**Which of the crystals of four elements meets a target Young's modulus?**

This study searches 15 crystals of four elements for a Young's modulus of 143 GPa within 5 GPa. Each candidate is evaluated in turn with SevenNet-0 as implemented in SevenNet 0.13.0.

Earlier calculations provide the volume per atom for every candidate, as summarised in the following table.

```
candidate    structure  volume per atom (Å³)
Ti4Ni3PtGe4      P-43m                  15.9
NaLiI6O16          P-4                  16.6
Cs2LuTa2O8      P4/mmm                  17.7
Hf2SiGeO8        I-4m2                  11.4
LaLuY2O6          P3m1                  14.2
ZrNb2Mn8Al        P3m1                  13.3
GaIn3As2P2        Fmm2                  26.3
TaVBi2O8         I-4m2                  15.5
LiGa2AgO4         P3m1                  12.7
La2AlRuO6          R-3                  12.0
ScGa2InO6           Cm                  12.5
Ti3Nb2Cr3N8         Pm                   9.8
MnCoNi5Pt         Pmmm                  11.7
Al3InSn2O8          Cm                  13.9
Na3LiTa4O12        R32                  11.9
```

For crystals of four elements, earlier data suggest that the Young's modulus is mostly lower where the volume per atom is larger, which is used to direct the search.

1. The initial calculation, for MnCoNi5Pt, returns a Young's modulus of 157 GPa.
2. Since the result lies above the target, the next candidate should have a larger volume per atom. The choice is ScGa2InO6 (12.5 Å³), giving 142 GPa.

Agreement with 143 GPa is achieved within the tolerance, identifying this crystal as the one sought.